Among 12 crystals that contain tin, the aim was to find one with a maximum zone-centre phonon frequency without LO shift of 262.9 cm⁻¹ within 20.0 cm⁻¹. The maximum zone-centre phonon frequency without LO shift was calculated for one candidate at a time with PET-OMat-S+D3(BJ) in UPET. Known values of the mean atomic mass for all candidates were as follows.

```
candidate            mean atomic mass (u)
VSn4S10 (C2/m)                         56
Na2MoSnO6 (R-3)                        36
SnBi2Sb2Te7 (P-3m1)                   139
ZrSnS4 (P2/m)                          56
PtSn2S6 (P-3m1)                        69
Sn3Se2S4 (P-1)                         71
Cd4SnS6 (Cc)                           69
HfSn3Se4S4 (Pm)                        82
GeSn2Se6 (C2/m)                        87
Sn3Se5S (P3m1)                         87
PtSnSe2S2 (C2/m)                       89
GeSn5N8 (Pm)                           56
```

Earlier results for crystals that contain tin had shown a tendency for those with a higher mean atomic mass to have a lower maximum zone-centre phonon frequency without LO shift, and the search made use of this.

The first candidate was Sn3Se2S4, for which the maximum zone-centre phonon frequency without LO shift came out as 317.1 cm⁻¹. Since the value exceeded the target, the next candidate had a higher mean atomic mass. This was HfSn3Se4S4 (82 u), which gave 309.8 cm⁻¹. The next candidate, GeSn2Se6, was chosen for its higher mean atomic mass of 87 u, because the previous value was too high. It gave 252.3 cm⁻¹. The crystal GeSn2Se6 met the target with 252.3 cm⁻¹, after three runs.